Calculations with EAM in LAMMPS are used to determine the biaxial strain in the (100) plane at which the density of W3Mo (P2/m) equals 16.932 g/cm³, within a tolerance of 0.020 g/cm³. Only the settings -2.4, -1.6, -0.8 and 0 % can be used in the calculations.

The run at −1.6 % serves as a starting point and gives 17.251 g/cm³.

The value obtained so far is too high. Since stretching a crystal usually lowers its density, the next run uses 0 %, which gives 16.934 g/cm³. The result falls within the tolerance, and the search stops after two runs.